# What biaxial strain in the (0001) plane gives MnB2 (P6/mmm) the density we want?

At which biaxial strain in the (0001) plane does the density of MnB2 (P6/mmm) reach 5.466 g/cm³, give or take 0.007 g/cm³? Calculations with PET-OMat-S in UPET 0.3.1 can answer that. Only 0, +0.75, +1.5 and +2.25 % are available as settings for the runs.

To begin with, a run at +0.75 % gives 5.556 g/cm³. The value so far is too high. Since stretching a crystal usually lowers its density, the next setting to try is +1.5 %, which gives 5.505 g/cm³. A straight line through the last two runs reaches the target at about +2.07 %. The nearest available setting is +2.25 %, which gives 5.469 g/cm³. This meets the target of 5.466 g/cm³ within the tolerance, so no further runs are needed. In all, the search took three runs.